### Choosing one of the crystals of space group I-4m2 by its formation energy

Among 9 crystals of space group I-4m2, I searched for the one whose formation energy is -0.4073 eV/atom, with a tolerance of 0.0200 eV/atom. I calculated the formation energy for each candidate in turn using PBE in VASP 6.6.1. For each candidate, the mean nearest-neighbour distance is known from earlier calculations, as shown in the following table.

| candidate | mean nearest-neighbour distance (Å) |
|---|---|
| TiNiRuSi2 | 2.42 |
| GeBi2Te2Se2 | 2.97 |
| ScBSe3 | 2.33 |
| TiIrO4 | 1.98 |
| ErNiCuSi2 | 2.49 |
| CeCuAgGe2 | 2.67 |
| MgCuNCl | 2.12 |
| AlNiAu | 2.57 |
| Ga2TlAs3 | 2.54 |

I chose the next candidate based on earlier results for crystals of space group I-4m2, where a larger mean nearest-neighbour distance usually comes with a higher formation energy.

I started with ErNiCuSi2, which gave -0.6785 eV/atom. Because the result was too low, I looked for a larger mean nearest-neighbour distance and chose CeCuAgGe2 at 2.67 Å. I got -0.4083 eV/atom. So the answer is CeCuAgGe2, with -0.4083 eV/atom. This took two runs.